Task: find which of 9 crystals that contain calcium has an effective electron mass of 1.675 mₑ, within 0.030 mₑ. Effective electron mass is calculated one candidate at a time with LDA in GPAW. The calculations used structures previously relaxed with r2SCAN. Earlier calculations give the band gap for each candidate:

```
candidate            band gap (eV)
Ca2LiMg2B3N6 (Fmmm)           1.93
CaCO3 (R-3c)                  4.91
CaY4CdSe8 (F-43m)             1.11
Ca3SeS2 (P-6m2)               1.78
CaCdBi4O12 (Pm)               0.34
Ca2TiSiO6 (Fm-3m)             2.43
CaAlInTe2S2 (C2)              2.10
CaHgSO (P6_3mc)               0.67
Ca3LiMgB3N6 (R-3m)            2.00
```

Earlier results for crystals that contain calcium show that those with a larger band gap mostly have a larger effective electron mass. This guides the choice of the next candidate. The first candidate is CaCdBi4O12, with an effective electron mass of 0.585 mₑ. The value is too low. Ca2TiSiO6, whose band gap is larger at 2.43 eV, gives 0.958 mₑ. To raise the value, CaCO3 (band gap 4.91 eV, so larger) is tried: 1.680 mₑ. With this result inside the tolerance, this crystal is the answer. The search ends.